So for WMoSe2S2 (P3m1), we're looking for the biaxial strain in the (0001) plane where the density comes out at 7.740 g/cm³, within 0.010 g/cm³. The runs are GFN1-xTB, done in tblite 0.8.0. We can't pick any setting we like. We can run at -1, -0.5, 0, +0.5 and +1 %, and only there.

The first run is at +0.5 %, and it gives 7.603 g/cm³.

Our value is too low. Because stretching a crystal usually lowers its density, the next step is 0 %. It gives 7.669 g/cm³.

Put a straight line through those two points. The target sits at roughly −0.54 %. We run −0.5 %, the nearest setting, and get 7.734 g/cm³.

This one is within the tolerance. So we are finished. It took three runs.